For Si6SnC7 (R3m), the task is to locate the biaxial strain in the (0001) plane that gives a band gap of 0.97 eV, with a tolerance of 0.03 eV. The runs are done with SCAN in VASP. These calculations start from structures relaxed with r2SCAN, not with the method used for the properties themselves. The calculations can only be run at the following settings: -2, -1, 0, +1 and +2 %.

A first calculation at +2 % yields 1.20 eV. Since the first run, made at the end of the range, gave a value that was too high, every setting that could lower it lies on the same side. We take +1 % next and find 1.10 eV. A linear estimate based on the last two runs places the target at roughly -0.3 %. At 0 %, the closest setting we can use, the result is 0.98 eV. This agrees with the target within the tolerance, which concludes the search.